## Share of O replaced by S needed for a chosen formation energy in TaNbW2O8 (Cmm2)

This entry tracks a search for the share of O replaced by S that brings the formation energy of TaNbW2O8 (Cmm2) to -0.82 eV/atom, within 0.06 eV/atom, using r2SCAN calculations in VASP. Calculations are available only at the following settings: 0, 25, 62.5, 87.5 and 100 %.

The search begins at 87.5 %, which gives -0.97 eV/atom. This falls short of the target, but a single run cannot tell which way to go. A second run at 100 % gives -0.81 eV/atom. That is close enough to the target of -0.82 eV/atom, and the search ends. By interpolation between the runs, the value would equal -0.82 eV/atom at roughly 99.2 %.